## Candidates among sheets that contain platinum for a wanted ionisation energy

I looked for an ionisation energy of 6.076 eV, within 0.030 eV, among 9 sheets that contain platinum. Each candidate was calculated in turn, using LDA in GPAW. The structures were relaxed with PBE+D3(BJ) before these calculations. The table lists the band gap of every candidate. These values come from earlier calculations.

```
candidate,form,band gap (eV)
TiPtSnSe6,3 layers,0.4
PtS2,"parallel, S over Pt",1.1
Pt2SnSe6,2 layers,0.4
PtTe2,"turned 180°, Te over Te",0.3
PtSnS4,3 layers,1.0
Pt3Se4S2,2 layers,0.3
PtPBr,3 layers,0.4
PtSnSe4,single layer,0.8
HfPt2Se6,2 layers,0.5
```

Earlier results for sheets that contain platinum show that those with a larger band gap mostly have a higher ionisation energy. I used that to pick the next candidate.

I started with PtSnSe4, which gave 5.605 eV. The result was below the target. So I went to a larger band gap and chose PtS2 (1.1 eV). That gave 6.091 eV. This one fits, so I stopped here.